**Biaxial strain in the (001) plane as a control parameter for the volume per atom of Hf2CN (P4/mmm)**

Calculations with PBE in GPAW are used to locate the biaxial strain in the (001) plane at which Hf2CN (P4/mmm) has a volume per atom of 11.88 Å³, within 0.02 Å³. Calculations are available only at -2.4, -1.6, -0.8 and 0 %.

A first calculation at 0 % yields 12.20 Å³.

It is known that stretching a crystal usually gives it more volume. Given a result that is too high, the search continued with -0.8 %, which gave 12.04 Å³.

A linear estimate from the last two runs places the target near -1.60 %. The closest setting that can be used is -1.6 %, and it yields 11.89 Å³.

With this result inside the tolerance, the search is complete.